At which biaxial strain in the (100) plane does the mean nearest-neighbour distance of Al3InSb4 (Pmm2) reach 2.6629 Å, within 0.0020 Å? Calculations with PBE+D3(BJ) in CP2K answer this. The possible settings are -2.25, -1.5, -0.75 and 0 %, and no others.

The first run, at −2.25 %, gives 2.6524 Å. Because stretching a crystal usually moves its atoms apart, a result that is too low points to −0.75 %. That run gives 2.6754 Å.

A straight line through the last two runs reaches the target near −1.57 %. The nearest available setting, −1.5 %, gives 2.6639 Å. The result is within tolerance, which ends the search after three runs.